To establish the pressure that gives ZnSO4 (F-43m) a minimum direct gap of 4.61 eV, within 0.04 eV, a series of PBE calculations is run in GPAW. Calculations are available only at 0, 1.5, 3, 4.5 and 6 GPa.

At 0 GPa, the starting point, the calculation gives 4.21 eV. A value that is too low at the very edge of the range leaves only one direction open. Accordingly, 3 GPa is tried next, with a result of 4.61 eV. With this result inside the tolerance, the search is complete after two runs.